This section asks which pressure gives AgBr (rock salt) a volume per atom of 21.1 Å³, within 0.1 Å³, and answers it with PBE+D3(BJ) calculations in CP2K 2026.2. Calculations can be done at 0, 2, 4, 6 and 8 GPa and at no other setting.

Starting at 0 GPa, the result is 24.0 Å³. It is known that pressure lowers the volume per atom. With the current value too high, the search continues at 2 GPa, which yields 23.0 Å³. The last two runs, joined by a straight line, point to about 5.8 GPa. At 6 GPa, the nearest setting available, the result is 21.6 Å³. A linear estimate from the last two runs puts the target at about 7.4 GPa. The nearest available setting, 8 GPa, gives 21.1 Å³. The search ends here, after four runs: 8 GPa gives 21.1 Å³, close enough to 21.1 Å³.

All runs described in this section are collected in the following table in the order they were carried out.

| pressure (GPa) | volume per atom (Å³) |
|---|---|
| 0 | 24.0 |
| 2 | 23.0 |
| 6 | 21.6 |
| 8 | 21.1 |